We want the biaxial strain in the (001) plane at which CsAgAuCl3 (Ama2) has a density of 4.08 g/cm³, give or take 0.01 g/cm³. The runs below use MACE-MPA-0 in MACE. You can't pick an arbitrary value here. Runs are possible only at 0, +1.2, +2.4 and +3.6 %.

At 0 % the result is 4.20 g/cm³. At this point the result is too high. The physics helps here: stretching a crystal usually lowers its density. So +2.4 % is the sensible next step, and it returns 4.07 g/cm³. That meets the target within the tolerance, and the search ends here.